Calculations with LDA, run in SIESTA, are used to find the biaxial strain in the (0001) plane that brings the strain normal to the plane of MoTeSe (P-6m2) to 1.10 %, allowing 0.10 % either way. The choice is limited, as the calculations can be carried out only at -2, -1, +1 and +2 %.

A first calculation at +2 % comes out at -0.99 %. Because a crystal that is stretched in a plane usually gets thinner across it, a value that is too low points towards -1 %. Running that setting yields 0.57 %. If the last two results are joined by a straight line, the target lies at about -2.0 %. The nearest setting available, -2 %, gives 1.10 %. The result is within the tolerance, so the search finishes after three runs.

Below, the runs are listed one by one, in the same order as they were performed.

```
strain (%)	normal strain (%)
2	-0.99
-1	0.57
-2	1.10
```